The question here is at which shear strain between [001] and [100] the mean nearest-neighbour distance of Ta5V3N8 (Fmm2) reaches 2.161 Å, within 0.001 Å. We answer it with PBE calculations in VASP. For this question the available settings are 0, +1.12, +2.25 and +3.38 %. Intermediate values cannot be run.

The first run, at +2.25 %, gives 2.146 Å.

This is too low, and one run does not tell us which way to go, so a second run is made at 0 %. It gives 2.161 Å.

The result lies within the tolerance, which completes the search after two runs.